The question considered here is which biaxial strain in its plane gives ZrHf2Se6 (single layer) a mean nearest-neighbour distance of 2.6416 Å, to within 0.0020 Å. It is answered with PBEsol calculations carried out in VASP 6.6.1. The set of settings at which calculations were possible is limited to -3, -1.5, 0, +1.5 and +3 %.

At 0 %, the initial run yields 2.6569 Å.

The search has so far produced a value that is too high. As stretching a crystal usually moves its atoms apart, the next run is made at -1.5 %, which returns 2.6460 Å.

Although the previous step brought the value closer to the target, it did not go far enough. The next run is made further on, at -3 %, and yields 2.6409 Å.

With this result inside the tolerance, the search is complete after three runs.